We want to find the pressure at which LiAl (Fd-3m) has a lattice parameter a of 6.21 Å, to within 0.02 Å. The calculations use r2SCAN in GPAW. Calculations can be done at 0, 4, 8 and 12 GPa and at no other settings.

The first run, at 0 GPa, gives 6.36 Å.

We are too high at the moment. Recall that pressure usually shortens the lattice parameters. Following that, we try 4 GPa next, which gives 6.21 Å. That is within the tolerance, so the search ends here after two runs.